Calculations in VASP 6.6.1 with PBEsol give the minimum direct gap of one candidate at a time. The search covers 13 films with (100) faces. The target is 3.86 eV, within 0.10 eV. From earlier calculations, we already have the mean nearest-neighbour distance for each candidate:

| candidate | crystal structure | film | mean nearest-neighbour distance (Å) |
|---|---|---|---|
| Zr4As4C(100) | I4/mmm | 4.6 Å | 2.416 |
| ZrSe2(100) | Pca2_1 | 6.7 Å | 2.544 |
| AlGa2In2As5(100) | Imm2 | 8.2 Å | 2.484 |
| Cd5SeS4(100) | Imm2 | 4.2 Å | 2.462 |
| TiAg4S4(100) | I-42m | 8.8 Å | 2.344 |
| Sr2HfTiO6(100) | I4/m | 11.2 Å | 2.041 |
| HfGeO4(100) | I-4m2 | 3.8 Å | 1.864 |
| TiGeO4(100) | I-4m2 | 3.7 Å | 1.827 |
| GaAlN2(100) | Pmn2_1 | 6.3 Å | 1.840 |
| Al4InAs2P3(100) | Imm2 | 8.0 Å | 2.383 |
| Pb3TeSeS(100) | I4mm | 4.4 Å | 2.853 |
| Zn2TeSe(100) | Pmn2_1 | 4.1 Å | 2.419 |
| Hf3Sn2O10(100) | – | 9 Å, Sn at the surface | 2.072 |

The choice is guided by earlier results. In films with (100) faces, a larger mean nearest-neighbour distance mostly comes with a smaller minimum direct gap. Candidate one is GaAlN2(100). Its calculated minimum direct gap is 2.30 eV. That is too low. So a crystal with a smaller mean nearest-neighbour distance comes next: TiGeO4(100), whose mean nearest-neighbour distance is 1.827 Å. It gives 3.86 eV. This is within the tolerance. It is the crystal we were looking for.